At which biaxial strain in the (10-10) plane does the in-plane stress of Si3Ge (P3m1) reach 1.4 GPa, within 0.3 GPa? Calculations with SevenNet-0 in SevenNet answer this. Calculations are available only at -2, -1, +1 and +2 %.

The first run is made at +2 %. The result is 2.9 GPa.

So far the value was too high. The search moved to -1 % because more stretching needs more tensile stress. This run gave -1.5 GPa.

The last two runs define a straight line. It meets the target at about +1.0 %. The next run is at +1 %, the nearest setting. The result is 1.5 GPa.

This is within the tolerance, and the search ended.